Here is the search for a change in volume per atom of 1.49 %, within 0.20 %, among 15 point defects in crystals that contain cadmium. The change in volume per atom was calculated for one candidate at a time, with LDA in VASP. From earlier calculations, the distance to the site's neighbours of each candidate is as follows:

| candidate | crystal structure | defect | mean distance to neighbours (Å) |
|---|---|---|---|
| MgZnCd4Se6 | Pm | Cl-doped, cell of 24 atoms | 2.6969 |
| Mg4CdCuO6 | P2/m | 16.7% N | 2.1364 |
| HgCdTe2 | P3m1 | In-doped, cell of 36 atoms | 2.8239 |
| CdHgS2 | Cm | 8.33% Cl | 2.7530 |
| Cd2AsBr | R3m | Cu-doped, cell of 28 atoms | 2.2702 |
| Cd4PbSe5 | Imm2 | 12.5% Al | 2.4085 |
| In2CdO4 | spinel | 25% Mg | 2.0916 |
| Cd3HgTe3Se | R3m | Cl-doped, cell of 32 atoms | 2.8979 |
| Al2CdS4 | spinel | In-doped, cell of 28 atoms | 2.4818 |
| Zn3CdHg2Te6 | P3m1 | Ga-doped, cell of 36 atoms | 2.7317 |
| ZnCd3S4 | P3m1 | 6.25% P, −2.4% biaxial strain in the (0001) plane | 2.4007 |
| Cd4Se3S | Cm | 16.7% As | 2.5529 |
| Cd8Te5Se3 | Pm | 6.25% In | 2.7500 |
| Cd3HgTe2Se2 | Pmm2 | 12.5% As, −1% biaxial strain in the (001) plane | 2.5531 |
| Mg5CdTe6 | C2 | Sb-doped, cell of 36 atoms | 3.0208 |

Earlier results for point defects in crystals that contain cadmium show that those with a larger distance to the site's neighbours mostly have a larger change in volume per atom, and I used that to guide the choice. For Cl-doped MgZnCd4Se6, the first candidate, the change in volume per atom came out as 1.16 %. Being below the target, this pointed towards a larger distance to the site's neighbours, so I took Cd8Te5Se3 with 6.25% In next, with a distance to the site's neighbours of 2.7500 Å, and got 1.02 %. So Cd8Te5Se3 with 6.25% In broke the rule of thumb by moving away from the target, and the distance to the site's neighbours isn't all that matters. The search carries on from here. Since the result is below the target, I picked In-doped HgCdTe2, whose distance to the site's neighbours is larger, at 2.8239 Å. It came out at 0.75 %. The value for In-doped HgCdTe2 moved away from the target rather than towards it, a sign that the distance to the site's neighbours alone doesn't decide things. With the result too low, I turned to Cl-doped Cd3HgTe3Se, which has a larger distance to the site's neighbours (2.8979 Å), and obtained 1.46 %. So this is the crystal in question, and the search ended after four runs.